The goal is a volume per atom of 19.158 Å³ for CaPd2 (cubic Laves), within 0.050 Å³. We vary the pressure and calculate with SevenNet-l3i5 in SevenNet 0.13.0. Calculations are available only at 0, 1.5, 3, 4.5 and 6 GPa.

The search begins at 0 GPa, with a result of 19.424 Å³. So far the value is too high. The next setting is 3 GPa, chosen because pressure lowers the volume per atom. It gives 18.859 Å³.

A straight line through the last two points meets the target near 1.4 GPa. We take 1.5 GPa, the nearest setting, which gives 19.128 Å³. The tolerance is met, and the search ends here.

All runs described above are listed below in order.

```
pressure (GPa),volume per atom (Å³)
0,19.424
3,18.859
1.5,19.128
```